For WS2 (P6_3/mmc), the biaxial strain in the (0001) plane is varied until the calculated maximum zone-centre phonon frequency without LO shift equals 425.3 cm⁻¹ within 1.0 cm⁻¹. All runs use rVV10 in the unnamed plane-wave code. Only the following settings can be evaluated: -1.5, 0, +1.5 and +3 %.

The starting point is 0 %. The result there is 418.2 cm⁻¹.
Since the result falls short of the target and the direction is not yet known, a further run is made at −1.5 %, giving 425.2 cm⁻¹.
This meets the tolerance, and the search is complete after two runs.